## Solution: choosing one of the crystals with the zinc-blende structure by its maximum zone-centre phonon frequency without LO shift

Here I look among 11 crystals with the zinc-blende structure for one with a maximum zone-centre phonon frequency without LO shift of 551.3 cm⁻¹ within 20.0 cm⁻¹, calculating each candidate in turn with SCAN in VASP 6.6.1. Known in advance is the mean atomic mass of each candidate, as follows.

<table>
<tr><th>candidate</th><th>mean atomic mass (u)</th></tr>
<tr><td>CdS</td><td>72</td></tr>
<tr><td>BeO</td><td>13</td></tr>
<tr><td>GaSb</td><td>96</td></tr>
<tr><td>BeS</td><td>21</td></tr>
<tr><td>CdO</td><td>64</td></tr>
<tr><td>InSb</td><td>118</td></tr>
<tr><td>AlP</td><td>29</td></tr>
<tr><td>BeTe</td><td>68</td></tr>
<tr><td>BP</td><td>21</td></tr>
<tr><td>BeSe</td><td>44</td></tr>
<tr><td>HgTe</td><td>164</td></tr>
</table>

I choose using a trend from earlier results for crystals with the zinc-blende structure: where the mean atomic mass is higher, the maximum zone-centre phonon frequency without LO shift is mostly lower.

I begin with CdO and get a maximum zone-centre phonon frequency without LO shift of 334.9 cm⁻¹. Too low. I move to a lower mean atomic mass and choose BeS (21 u), which gives 550.7 cm⁻¹. The result is within the tolerance, so this is the crystal I wanted.